# Crystals of three elements: selection by maximum zone-centre phonon frequency without LO shift

Target: a maximum zone-centre phonon frequency without LO shift of 525.9 cm⁻¹, within 10.0 cm⁻¹. Candidates: 12 crystals of three elements. Each is calculated in turn with PBEsol+D3, using SIESTA.

Already known for every candidate is its mean atomic mass:

| candidate | mean atomic mass (u) |
|---|---|
| Cd4TeSe3 (P-43m) | 102 |
| LiAsI4 (C2/m) | 98 |
| Cd2SeS (P4/mmm) | 84 |
| Li4NF (I4_1/a) | 10 |
| GaIn2As3 (Imm2) | 87 |
| ZnGeBr6 (R3) | 77 |
| Cs2SnI6 (Fm-3m) | 127 |
| BiSbS3 (R3m) | 85 |
| Al2TeSe (R3m) | 65 |
| Zn4TeSe3 (P-43m) | 78 |
| Ba2GeO4 (I4/mmm) | 59 |
| In3AsP2 (Imm2) | 80 |

In earlier results for crystals of three elements, mean atomic masses and maximum zone-centre phonon frequencies without LO shift mostly move in opposite directions. A higher mean atomic mass thus suggests a lower maximum zone-centre phonon frequency without LO shift.

1. The search starts with Cs2SnI6, which gives 164.1 cm⁻¹.
2. To raise the result, the next crystal has a lower mean atomic mass: Ba2GeO4, 59 u, giving 521.0 cm⁻¹.

With this result the target 525.9 cm⁻¹ is met, and this crystal is the answer.